### ZnO (wurtzite): finding the right pressure for a target band gap

Take ZnO (wurtzite). Which pressure gives it a band gap of 3.021 eV, to within 0.009 eV? We'll find out by running B3LYP in VASP. Before these runs, the structures had already been relaxed, using PBEsol. The choices are 0, 4, 8 and 12 GPa. Those are the only settings we can run.

We start at 12 GPa. That gives 3.066 eV. Too high at the extreme setting. So we can drop that end and look only the other way. 8 GPa is next. The result is 3.015 eV. This one is within the tolerance. So we are finished. It took two runs. Interpolated between the runs, the setting for exactly 3.021 eV is about 8.47 GPa.